**On the formation energy of crystals that contain zirconium and the choice of a crystal with a set value**

Which of 13 crystals that contain zirconium comes to a formation energy of -0.916 eV/atom, within 0.100 eV/atom, was determined through successive PBE calculations in CP2K 2026.2, one candidate per run. The table below lists the candidates together with their volume per atom, taken from earlier calculations.

| candidate | structure | volume per atom (Å³) |
|---|---|---|
| ZrWO5 | Amm2 | 14.463 |
| SrZrHfPbO6 | R3m | 14.594 |
| CaZrRuPbO6 | F-43m | 13.306 |
| ZrHfTiGeO8 | P2 | 12.868 |
| ZrTiO4 | Cmmm | 11.847 |
| Zr2Ge2TeO | P4mm | 19.123 |
| ZrTaSi2 | R-3m | 18.268 |
| BaZrAl2O6 | R32 | 11.273 |
| ZrMoSe5 | I4mm | 41.806 |
| Zr3C2 | P6_3/mmc | 16.070 |
| Zr2GeO6 | I4/mmm | 10.748 |
| Sr2ZrHfO6 | I4/m | 14.115 |
| Zr2TiPb3O9 | Pm | 14.510 |

For crystals that contain zirconium, earlier calculations indicate that the formation energy is mostly higher where the volume per atom is larger. The search made use of this.

For Zr2TiPb3O9, the first crystal calculated, the formation energy is -2.387 eV/atom.

As the value is below the target, Zr2Ge2TeO is chosen next for its larger volume per atom of 19.123 Å³, and it gives -0.976 eV/atom.

After two runs, Zr2Ge2TeO gives -0.976 eV/atom, which satisfies the target.